This section describes a search for the pressure at which the calculated lattice parameter a of MgSnO2 (Pm) equals 4.687 Å within 0.010 Å. All runs used PET-MAD-S 1.6+D3(BJ) as implemented in UPET. Runs are available at 0, 2.5, 5 and 7.5 GPa and at no other settings.

At 0 GPa, the calculated value is 4.962 Å.

The value obtained so far is too high. Since pressure usually shortens the lattice parameters, the next run was made at 2.5 GPa, which gives 4.822 Å.

The last two values, joined by a straight line, point to about 4.9 GPa. Since 5 GPa is the closest available setting, it was used next and gives 4.741 Å.

A linear estimate based on the last two points places the target near 6.7 GPa. We therefore ran at 7.5 GPa, the closest setting available, and obtained 4.680 Å.

As this falls within the tolerance, the search stops, having taken four runs in total.

The runs discussed in this section are tabulated below in order of execution.

| pressure (GPa) | a (Å) |
|---|---|
| 0 | 4.962 |
| 2.5 | 4.822 |
| 5 | 4.741 |
| 7.5 | 4.680 |